At which strain along [100] under uniaxial stress does the uniaxial stress of AlGaPN (Pmm2) reach −1.15 GPa, within 0.10 GPa? To answer this, we ran MACE-MPA-0 calculations in MACE 0.3.16. Runs exist for -1, -0.5, +0.5 and +1 % and for no other settings.

The first run, at +1 %, gives 1.18 GPa. So far the result is too high. We know that more stretching needs more tensile stress, so the search moves to +0.5 %. That run gives 0.59 GPa. A straight line through the last two runs reaches the target at about −0.97 %. The nearest available setting is −1 %, which gives −1.11 GPa. This lands within the tolerance around the target of −1.15 GPa, so no further runs are needed.